Using LDA in GPAW 26.7.0, we calculate the band gap of 9 films with (11-20) faces that contain sulfur one by one until a value of 2.141 eV, within 0.060 eV, turns up. The table below lists the mean nearest-neighbour distance for each candidate, taken from earlier calculations.

\begin{tabular}{lrrr}
\hline
candidate & crystal structure & film & mean nearest-neighbour distance (Å) \\
\hline
NaAlSeS(11-20) & R3m & 16.2 Å & 2.473 \\
NaNbSeS(11-20) & P-6m2 & 5.1 Å & 2.524 \\
Hg2TeS(11-20) & R3m & 8.7 Å & 2.540 \\
Zn2SeS(11-20) & P3m1 & 9.6 Å & 2.293 \\
CdHgTeS(11-20) & P3m1 & 6.5 Å & 2.519 \\
MgSnSeS(11-20) & R3m & 5.9 Å & 2.537 \\
NaLuS2(11-20) & R-3m & 5.7 Å & 2.599 \\
Pb3SeS2(11-20) & P-3m1 & 8.4 Å & 2.720 \\
Pb3TeSeS(11-20) & P3m1 & 6.4 Å & 2.741 \\
\hline
\end{tabular}

For films with (11-20) faces that contain sulfur, earlier results show that the band gap is mostly smaller where the mean nearest-neighbour distance is larger. We let this guide the search.

Candidate one: Pb3SeS2(11-20). Result: 1.053 eV. The result is below the target, which points to a crystal with a smaller mean nearest-neighbour distance. For CdHgTeS(11-20), with a mean nearest-neighbour distance of 2.519 Å, the value obtained is 1.352 eV. Because the result is too low, Zn2SeS(11-20) is calculated next. Its mean nearest-neighbour distance of 2.293 Å is smaller, and it yields 2.179 eV. That matches the target within the tolerance. This crystal is the one we were looking for.